## Identifying a crystal with the target maximum gap near the Fermi level among vanadium-doped crystals

Candidates from 11 vanadium-doped crystals are calculated one by one with PBEsol in the unnamed code until one has a maximum gap near the Fermi level of 2.5 eV within 0.1 eV. The table lists the distance to the site's neighbours of each candidate from previous calculations.

| candidate | crystal structure | defect | mean distance to neighbours (Å) |
|---|---|---|---|
| SrTiO3 | Amm2 | V-doped, cell of 30 atoms | 1.905 |
| LiNbO2 | P6_3/mmc | V-doped, cell of 32 atoms | 2.066 |
| WPb2O5 | C2/m | V-doped, cell of 32 atoms | 1.722 |
| BaSr2Ti3O9 | P-3m1 | V-doped, cell of 30 atoms | 1.913 |
| La2Ti2O7 | Fd-3m | V-doped, cell of 44 atoms | 1.958 |
| ZnS | P6_3mc | V-doped, cell of 32 atoms | 2.337 |
| CaTiGeO5 | C2/c | V-doped, cell of 32 atoms | 1.935 |
| MgMoO4 | C2/m | V-doped, cell of 24 atoms | 1.716 |
| HfTiO4 | I-4m2 | V-doped, cell of 30 atoms | 1.938 |
| Ta3N5 | Cmcm | V-doped, cell of 48 atoms | 2.045 |
| MgSiN2 | Pna2_1 | V-doped, cell of 32 atoms | 1.862 |

Earlier results for vanadium-doped crystals show that those with a larger distance to the site's neighbours mostly have a smaller maximum gap near the Fermi level, which guides the choice.

1. The first candidate, V-doped ZnS, gives 1.2 eV.
2. Since the result is too low, we turn to a smaller distance to the site's neighbours and take V-doped Ta3N5 (2.045 Å). It gives 1.0 eV.
3. Against the rule of thumb, V-doped Ta3N5 moved the result away from the target. The distance to the site's neighbours is evidently not the only factor, and the search goes on. Being too low, the result calls for a smaller distance to the site's neighbours. V-doped MgMoO4, with 1.716 Å, gives 3.2 eV.
4. A straight line through the last two points gives a distance to the site's neighbours of about 1.821 Å. We take V-doped MgSiN2, whose distance to the site's neighbours of 1.862 Å is nearest among those left, and obtain 2.5 eV.

It is thus the crystal sought, identified after four runs.